The task is to pick out, from 16 crystals that contain scandium, one with a minimum direct gap of 2.2 eV within 0.1 eV. The candidates are calculated singly with PBEsol in SIESTA 5.4.2. Before these calculations, we relaxed all structures with LDA.

Below is the mean atomic mass for every candidate, known before the search starts.

\begin{tabular}{lr}
\hline
candidate & mean atomic mass (u) \\
\hline
Sc3AlInN5 (R3m) & 34.67 \\
ScNbO4 (P-4m2) & 33.64 \\
ScIn3O6 (R3) & 48.54 \\
ScInN2 (P3m1) & 46.95 \\
LaYSc2O6 (P-3m1) & 41.37 \\
La2YScO6 (P4/mmm) & 50.77 \\
ScTaSi2O8 (I-4m2) & 34.17 \\
Sc2GaInO6 (P-3m1) & 37.04 \\
Lu2ScGaO6 (P-6m2) & 56.06 \\
Y2ScInN4 (R-3m) & 49.20 \\
Y6ScInN8 (C2/m) & 50.33 \\
ScZnInO4 (R3m) & 41.31 \\
ScInO3 (R-3) & 41.55 \\
KScO2 (R-3m) & 29.01 \\
La2ScAlO6 (P4/mmm) & 44.58 \\
ScIn5N6 (P31m) & 58.59 \\
\hline
\end{tabular}

Earlier results for crystals that contain scandium show that those with a higher mean atomic mass mostly have a smaller minimum direct gap. We use this to guide the choice.

Our first calculation, for Sc3AlInN5, gives 1.6 eV. Since we fell short, the next candidate is KScO2, whose mean atomic mass is lower at 29.01 u. It comes out at 4.1 eV. Drawing a straight line through the two latest results, the target should sit at a mean atomic mass of roughly 33.31 u. Among those left, ScNbO4 is nearest at 33.64 u. Its result is 2.2 eV. This crystal meets the target of 2.2 eV, which completes the search.